## Matching a target surface energy within films that contain tungsten

Goal: among 9 films that contain tungsten, one with a surface energy of 3.7 J/m², within 0.1 J/m². Candidates run one by one with PBEsol in VASP.

From earlier calculations, the candidates have the following mean nearest-neighbour distances.

```
candidate      crystal structure   film  mean nearest-neighbour distance (Å)
TiWN2(10-10)               P-3m1  9.8 Å                                 2.04
WMoN(110)                 I4_1md  6.0 Å                                 1.99
Ru3W(0001)              P6_3/mmc  8.6 Å                                 2.55
WP2(100)                    C2/m  7.4 Å                                 2.41
ReW3(0001)                  R-3m  5.4 Å                                 2.56
Sr2MgWO6(100)               I4/m  5.6 Å                                 1.95
W5Mo(010)                   Cmmm  8.9 Å                                 2.67
RuWP2(010)                Pmn2_1  5.8 Å                                 2.39
BaWO4(110)              I4_1/amd  5.7 Å                                 1.92
```

The choice is guided by earlier results for films that contain tungsten: where the mean nearest-neighbour distance is larger, the surface energy is mostly higher. Run 1 is WMoN(110), with surface energy at 3.0 J/m². The result is too low, so TiWN2(10-10) follows, its mean nearest-neighbour distance larger at 2.04 Å. Result 1.6 J/m². TiWN2(10-10) moved away from the target, against the rule of thumb, so mean nearest-neighbour distance is not all that counts. The search continues. Since the value is below the target, we try ReW3(0001), with a larger mean nearest-neighbour distance of 2.56 Å. This gives 3.7 J/m². That meets the target. The search ends with this crystal after three runs.